Our task is to find, among 15 crystals that contain sulfur, a crystal with a band gap of 0.43 eV, within 0.08 eV. Each candidate is calculated in turn with AM05, using VASP. Before these calculations were made, the crystal structures had been relaxed with a different method, r2SCAN. The table below lists the mean atomic mass of every candidate, which is known in advance.

| candidate | mean atomic mass (u) |
|---|---|
| In2TeS (Fmmm) | 97 |
| SnS2 (Fd-3m) | 61 |
| Na2GeS3 (Cmc2_1) | 36 |
| Zn4Te3S (Cm) | 85 |
| TiPdTe2S2 (P2/m) | 79 |
| Ga2S3 (Cc) | 47 |
| AlGaCdTe2S2 (C2) | 75 |
| Ga4TeSeS2 (Amm2) | 69 |
| Ga2HgS4 (I-4) | 67 |
| In8Ge2Sb4SeS (Amm2) | 104 |
| Ta2S5 (Cmmm) | 75 |
| Pb3Se2S (Immm) | 135 |
| BaFe2S4 (I4/m) | 54 |
| HfPdTe2S2 (P2/m) | 101 |
| CuCSN (P6_3mc) | 30 |

Since earlier results for crystals that contain sulfur mostly pair a higher mean atomic mass with a smaller band gap, we can use the mean atomic mass to steer the search among these candidates.

The first candidate is CuCSN, and the calculation gives a band gap of 2.03 eV. As the last result is too high, we pick TiPdTe2S2, whose mean atomic mass of 79 u is higher, and find 0.00 eV. A linear estimate from the last two results places the target near a mean atomic mass of 69 u. Among those left, Ga4TeSeS2 comes closest with 69 u, and the calculation gives 0.00 eV. To raise the result, a candidate with a lower mean atomic mass is selected: BaFe2S4 (54 u), giving 0.41 eV. Since this is within the tolerance of the target, this crystal is the one we were looking for.